## Identifying, among crystals of two elements, a crystal with the required minimum direct gap

To identify, among 14 crystals of two elements, a crystal with a minimum direct gap of 2.03 eV to within 0.20 eV, MS2 calculations in GPAW 26.7.0 are carried out for one candidate after another. Before these calculations, the structures were relaxed using PBE.

Each candidate's mean atomic mass is known from the outset and appears in the table that follows.

| candidate | structure | mean atomic mass (u) |
|---|---|---|
| HfO2 | P4_2/nmc | 70.2 |
| ScN | P6_3/mmc | 29.5 |
| ZrS2 | P4_2/nmc | 51.8 |
| SiO2 | P6_222 | 20.0 |
| ZrO2 | P4_2/nmc | 41.1 |
| ZrSe2 | P4_2/nmc | 83.1 |
| GaAs | zinc blende | 72.3 |
| GeO2 | rutile | 34.9 |
| SnO2 | I4_1/amd | 50.2 |
| TiO2 | Pnma | 26.6 |
| GaP | wurtzite | 50.3 |
| SiSn | wurtzite | 73.4 |
| SnO2 | P4_2/nmc | 50.2 |
| AlP | zinc blende | 29.0 |

Which candidate to try is decided with reference to crystals of two elements, for which earlier work shows that a higher mean atomic mass is mostly accompanied by a smaller minimum direct gap.

For AlP, the first crystal calculated, the minimum direct gap is 3.95 eV. To lower the result, a candidate with a higher mean atomic mass is needed, and SnO2 (I4_1/amd) (50.2 u) is calculated next, giving 2.00 eV. The result agrees with the target of 2.03 eV to within the tolerance, so this crystal is the one required.